Among 11 films with (11-20) faces, a crystal with a surface energy of 1.21 J/m² within 0.09 J/m² is sought. The candidates are calculated one after another with PET-MAD-S 1.6 in UPET 0.3.1.

Values of the mean nearest-neighbour distance are available from earlier calculations for all candidates and are collected in the table below.

```
candidate,crystal structure,film,mean nearest-neighbour distance (Å)
AgAu2(11-20),P-3m1,4.3 Å,2.83
NbGaC2(11-20),P-3m1,5.3 Å,2.00
ZrWC(11-20),P3m1,6.3 Å,2.10
ScAlN2(11-20),P-6m2,7.0 Å,1.96
Al2GaSb3(11-20),P3m1,8.8 Å,2.65
WP(11-20),WC type,9.6 Å,2.41
ThAg2(11-20),P6/mmm,4.8 Å,3.14
CoPtO2(11-20),R-3m,4.3 Å,1.88
SiC(11-20),P3m1,7.7 Å,1.72
YB2(11-20),P6/mmm,11.5 Å,2.09
Mg2Cd2HgS5(11-20),R3m,6.1 Å,2.44
```

In earlier results for films with (11-20) faces, crystals with a larger mean nearest-neighbour distance were mostly found to have a lower surface energy, and this was taken into account in choosing the next candidate.

1. The first crystal examined is WP(11-20), and its surface energy is 2.40 J/m².
2. The result lies above the target. Accordingly, AgAu2(11-20), whose mean nearest-neighbour distance of 2.83 Å is larger, is calculated next and gives 1.13 J/m².

This crystal is therefore the one that was sought, and the search was concluded after two runs.